Finding the biaxial strain in the (0001) plane that gives LaCl3 (P6_3/m) a chosen density

Which biaxial strain in the (0001) plane gives LaCl3 (P6_3/m) a density of 3.679 g/cm³, within 0.008 g/cm³? We find out by calculation with PBE in VASP 6.6.1. Only the settings 0, +1.2, +2.4 and +3.6 % are open to us.

The starting point is 0 %. There the value is 3.732 g/cm³. So far the value is too high. We know that stretching a crystal usually lowers its density. The search therefore moves to +1.2 %. The result is 3.681 g/cm³. The result is close enough to 3.679 g/cm³. The search is complete after two runs.